# Control of the volume per atom of MgSnBi2O6 (Cm) through the pressure

The question here is at which pressure the volume per atom of MgSnBi2O6 (Cm) reaches 13.84 Å³, within 0.05 Å³. I answered it with PET-MAD-S 1.6 calculations in UPET 0.3.1. Only a fixed set of settings could be run, namely 0, 2.5, 5 and 7.5 GPa.

I began at 7.5 GPa, which gave 12.89 Å³. The last result was too low, and because pressure lowers the volume per atom, the following run used 5 GPa. It returned 13.16 Å³. A linear estimate from the last two results puts the target near -1.3 GPa. I used the closest available setting, 0 GPa, which gave 13.83 Å³. The result meets the target of 13.84 Å³ within the tolerance, which ended the search after three runs.